A crystal with a chosen effective electron mass, picked from crystals of three elements

Among 11 crystals of three elements, which one has an effective electron mass of 0.645 mₑ, within 0.030 mₑ? PBE+U calculations in SIESTA are run for one candidate at a time. Relaxation of the structures was done earlier, with r2SCAN.

Known band gap, taken from earlier calculations, per candidate:

<table>
<tr><th>candidate</th><th>structure</th><th>band gap (eV)</th></tr>
<tr><td>BaCu2O2</td><td>I4_1/amd</td><td>1.762</td></tr>
<tr><td>ZrHf3O8</td><td>Immm</td><td>3.692</td></tr>
<tr><td>SnPbO3</td><td>cubic perovskite</td><td>1.120</td></tr>
<tr><td>PbZrO3</td><td>cubic perovskite</td><td>2.346</td></tr>
<tr><td>HfPbO3</td><td>cubic perovskite</td><td>2.454</td></tr>
<tr><td>SnSiO4</td><td>P-3m1</td><td>1.683</td></tr>
<tr><td>TiSiO4</td><td>P-3m1</td><td>3.658</td></tr>
<tr><td>HfSiO4</td><td>P-3m1</td><td>4.138</td></tr>
<tr><td>BaTiO3</td><td>cubic perovskite</td><td>2.046</td></tr>
<tr><td>BaZrO3</td><td>cubic perovskite</td><td>3.091</td></tr>
<tr><td>CaCu2O2</td><td>I4_1/amd</td><td>2.018</td></tr>
</table>

Trend for crystals of three elements: larger band gap, mostly larger effective electron mass. Used to guide the search.

Starting with SnSiO4 gives an effective electron mass of 0.458 mₑ. Below the target. A larger band gap is needed, so BaTiO3 comes next, with 2.046 eV. Its result is 0.634 mₑ. That matches 0.645 mₑ. Search done after two runs.